**Share of Zn replaced by Cd required for a target band gap in MgZn2O3 (Cm)**

The question is which share of Zn replaced by Cd brings the band gap of MgZn2O3 (Cm) to 1.95 eV, within 0.04 eV. Calculations with HSE06@PBE in GPAW answer it. Structures: relaxed with PBE prior to these calculations. The available settings are limited to 0, 25, 50, 75 and 100 %.

Starting at 25 %, the calculation gives 2.67 eV. This is above the target. To find which way to go, a second run follows at 0 %. It gives 3.26 eV. The last two runs, joined by a straight line, put the target near 56 %. The run at 50 %, the closest setting available, gives 2.45 eV.

By a linear estimate the target lies at about 81 %. The next run is at the nearest available setting, 75 %: 2.08 eV. The value moved toward the target without reaching it, so the next run goes further, to 100 %. It gives 1.87 eV. The search stops with no accepted setting. The results for 75 % and 100 %, which are neighbouring settings, enclose the target of 1.95 eV, but both miss the tolerance. 100 % gives the nearest value, 1.87 eV. A linear estimate places the target near 90 %.